# Screening films that contain nitrogen for a target ionisation energy

The question is which of 8 films that contain nitrogen has an ionisation energy of 3.17 eV, within 0.10 eV. I calculate the ionisation energy with r2SCAN in VASP, one candidate at a time. Earlier calculations give the mean nearest-neighbour distance for each candidate, as follows.

| candidate | crystal structure | film | mean nearest-neighbour distance (Å) |
|---|---|---|---|
| ScBN2(001) | C2/m | 9.8 Å | 1.690 |
| ScN(110) | zinc blende | 5.1 Å | 2.043 |
| YScInN3(100) | C2/m | 14.7 Å | 2.213 |
| MgSiN2(11-20) | R-3m | 4.2 Å | 1.883 |
| NaNO2(010) | Imm2 | 13.6 Å | 1.540 |
| Hf2N2O(001) | C2/c | 9.6 Å | 2.026 |
| KCSN(010) | Pbcm | 16.4 Å | 1.720 |
| Ga2PN(11-20) | R3m | 5.3 Å | 2.009 |

Earlier results for films that contain nitrogen show that those with a larger mean nearest-neighbour distance mostly have a lower ionisation energy. This relation guides the choice among the candidates.

Starting with ScN(110), I obtain an ionisation energy of 3.57 eV. Above the target, so next comes YScInN3(100), whose mean nearest-neighbour distance is larger at 2.213 Å. It gives 3.18 eV. This is the crystal I was looking for, so the search ends here.